For Li2NbOsO6 (R3), we ask which biaxial strain in the (0001) plane gives a mean nearest-neighbour distance of 1.9739 Å, with a tolerance of 0.0007 Å, and answer it with SevenNet-0 runs in SevenNet. Runs can be performed at -2.4, -1.6, -0.8 and 0 %, but not at any intermediate setting.

The first calculation, at 0 %, yields 1.9792 Å.
Given that stretching a crystal usually moves its atoms apart, we step from a result that is too high to −0.8 %. There we find 1.9740 Å.
The result falls within the tolerance, and no further runs are needed.